Heat capacity at 300 K of ScN (rock salt) as a function of share of Sc replaced by Al

Problem: find the share of Sc replaced by Al for which the heat capacity at 300 K of ScN (rock salt) equals 18.97 J/(K·mol of atoms) within a tolerance of 0.03 J/(K·mol of atoms). Calculations use PBEsol in Quantum ESPRESSO. Consider only 0, 50, 75 and 100 %, since runs at any other setting are not possible here.

Start with 75 %. The result is 18.02 J/(K·mol of atoms). Too low. To learn which way to move, a second run follows at 50 %, giving 18.95 J/(K·mol of atoms). Since this agrees with the target 18.97 J/(K·mol of atoms) within the tolerance, the search stops here.